# Density of Hf2Ti3N5 (R-3m) as a function of biaxial strain in the (0001) plane

Question: at which biaxial strain in the (0001) plane does the density of Hf2Ti3N5 (R-3m) reach 8.987 g/cm³, within 0.020 g/cm³? We answer this with PET-MAD-S 1.6 calculations in UPET 0.3.1. Runs can be done at -1, 0, +1 and +2 % and nowhere else. Any answer has to come from one of these settings.

The first run, at 0 %, gives 9.097 g/cm³.

The search stands at a value that is too high. It is known that stretching a crystal usually lowers its density. Following that, the next setting is +2 %. It gives 8.879 g/cm³.

From a linear estimate, the target lies at about +1.0 %. We pick +1 %, the nearest available setting, and get 8.987 g/cm³.

That is close enough to 8.987 g/cm³. We stop after three runs.

Here is the full list of runs. The order is the order in which they were made.

```
strain (%),density (g/cm³)
0,9.097
2,8.879
1,8.987
```